Which of the crystals of space group Pmmm that contain nitrogen has the wanted density

Which of 10 crystals of space group Pmmm that contain nitrogen has a density of 5.98 g/cm³, within 0.20 g/cm³? The density is calculated with SevenNet-l3i5 in SevenNet, one candidate at a time. The table lists the known mean atomic mass for each candidate.

| candidate | mean atomic mass (u) |
|---|---|
| Hf2Pb2N3F3 | 87.04 |
| ZrHfTi2N4 | 52.68 |
| Nb2CN | 52.96 |
| Ti2Pb2N3F3 | 60.91 |
| Hf3Ti5N8 | 55.43 |
| Sc3InN4 | 38.21 |
| Y4AlInN6 | 48.46 |
| Zr2Pb2N3F3 | 69.59 |
| Sn2Pb2N3F3 | 75.08 |
| Hf4CN3 | 96.00 |

Earlier results for crystals of space group Pmmm that contain nitrogen suggest that a higher mean atomic mass usually comes with a higher density. The search uses this.

First: Zr2Pb2N3F3. Result: 7.54 g/cm³. Since the value is too high, Hf3Ti5N8 is tried next for its lower mean atomic mass of 55.43 u. It gives 8.75 g/cm³. Hf3Ti5N8 breaks the rule of thumb by moving away from the target. The mean atomic mass is not the only factor. The search continues from here. Since the value is too high, Sc3InN4 is tried next for its lower mean atomic mass of 38.21 u. It gives 5.31 g/cm³. A straight line through the last two results puts the target at a mean atomic mass of about 41.56 u. Y4AlInN6 comes nearest among those left, at 48.46 u, and gives 5.91 g/cm³. A match. Search finished after four runs.